I went looking among 13 films that contain titanium for one with an ionisation energy of 8.2 eV (tolerance 0.2 eV), running VASP 6.6.1 with r2SCAN on one candidate after another. Before these calculations I had relaxed the crystal structures with PBEsol.

For each candidate, the band gap is known from calculations done before:

```
candidate       crystal structure                   film  band gap (eV)
ZrTiO4(100)                 I-4m2                  7.8 Å          3.427
TiSnO4(010)                  Cmmm                 13.3 Å          2.325
TiVO4(100)                   Cmmm                  6.4 Å          0.564
BaSrTiO4(100)                I4mm                  9.8 Å          2.073
TiSiO4(001)                  P2_1                  4.8 Å          1.244
KTi2AlO6(110)                Amm2                  6.4 Å          0.725
TiAlN2(11-20)                P3m1                  6.3 Å          0.668
TiTl2F6(11-20)              P-3m1                  8.8 Å          3.906
TiO2(10-11)                P6_222                  7.8 Å          3.857
Ti3S2O4(001)                    –  7 Å, S at the surface          1.323
TiSnS4(110)                  Imma                  5.0 Å          1.010
ZrTiS4(010)                P2_1/m                  5.5 Å          0.654
Hf2Ti2SO7(100)                  –  8 Å, S at the surface          3.282
```

I chose with one rule in mind: for films that contain titanium, earlier results show the band gap and the ionisation energy mostly rise together, so a larger band gap points to a higher ionisation energy.

I started with TiAlN2(11-20), whose ionisation energy came out at 3.6 eV. That was too low. I tried TiTl2F6(11-20) next, with a band gap of 3.906 eV, which is larger, and found 8.0 eV. That makes this the crystal I was after, matching 8.2 eV closely enough.